The task is to pick, from 14 crystals that contain hafnium, a crystal whose formation energy is −3.2881 eV/atom, within 0.1000 eV/atom. The formation energy is computed with revPBE in VASP, one candidate after another.

The table below lists the mean nearest-neighbour distance of each candidate, as known from earlier calculations.

| candidate | structure | mean nearest-neighbour distance (Å) |
|---|---|---|
| KYHf2O6 | Amm2 | 2.1528 |
| Sr2HfGeO6 | Fm-3m | 2.1285 |
| Hf2Si2PI | P4mm | 2.6938 |
| HfO2 | fluorite | 2.2073 |
| HfAl2W3C2 | P3m1 | 2.3111 |
| ZrHf3N4 | Pm-3m | 2.2841 |
| HfO2 | P4_2/nmc | 2.0660 |
| KHf2BiO6 | Amm2 | 2.1554 |
| HfO2 | P2_1/c | 2.0879 |
| Sr2HfSnO6 | Fm-3m | 2.2449 |
| Hf2Si2PCl | P4mm | 2.6467 |
| KLaHf2O6 | Amm2 | 2.1994 |
| HfMoC | P3m1 | 2.1941 |
| HfRuP | P-62m | 2.5455 |

In crystals that contain hafnium, the mean nearest-neighbour distance and formation energy have tended to move together in earlier results: a larger mean nearest-neighbour distance mostly means a higher formation energy. That guides the search. For the first calculation I took HfAl2W3C2. The result is −0.2055 eV/atom. Since the result is too high, I moved to a crystal with a smaller mean nearest-neighbour distance, namely HfO2 (P4_2/nmc) (2.0660 Å), which gives −3.3277 eV/atom. With this result the crystal counts as a match for −3.2881 eV/atom, and no further candidates need to be checked.